Identifying a crystal with a target density among crystals that contain cadmium

We sought, among 11 crystals that contain cadmium, a crystal with a density of 5.21 g/cm³ to within 0.10 g/cm³. Candidates were calculated one after another with PBE using VASP.

The mean atomic mass of each candidate is already known and is listed below.

```
candidate          mean atomic mass (u)
Be3Cd2S (P4/mmm)                  47.32
Cd3HgTe4 (P-43m)                 131.03
KCd2P2 (P-6m2)                    65.17
Al2CdSi2 (P6/mmm)                 44.51
MgCd3Se4 (Cmm2)                   84.68
Cd3Te2 (R32)                     118.49
CdGeAs2 (I-42d)                   83.72
BeCdS4 (P4/m)                     41.61
Cd4Te (F-43m)                    115.45
Mg3CdTe4 (P3m1)                   86.97
MgCd5Te6 (P3m1)                  112.66
```

Earlier results establish a tendency within crystals that contain cadmium: those with a higher mean atomic mass mostly have a higher density. The candidates were chosen with this in mind.

We began with Be3Cd2S, for which the density is 4.33 g/cm³. To raise the result, we selected a crystal with a higher mean atomic mass: KCd2P2, at 65.17 u. Its calculation yields 3.92 g/cm³. The outcome for KCd2P2 does not follow the rule of thumb, suggesting that the mean atomic mass accounts for only part of the variation. As the result falls short of the target, we turned to a crystal with a higher mean atomic mass, namely Mg3CdTe4 (86.97 u), which yields 4.13 g/cm³. The value lies below the target. The next candidate, Cd4Te, has a higher mean atomic mass of 115.45 u and gives 6.25 g/cm³. To lower the result, we selected a crystal with a lower mean atomic mass: MgCd5Te6, at 112.66 u. Its calculation yields 5.19 g/cm³. The result lies within the tolerance, and this crystal is therefore the one sought.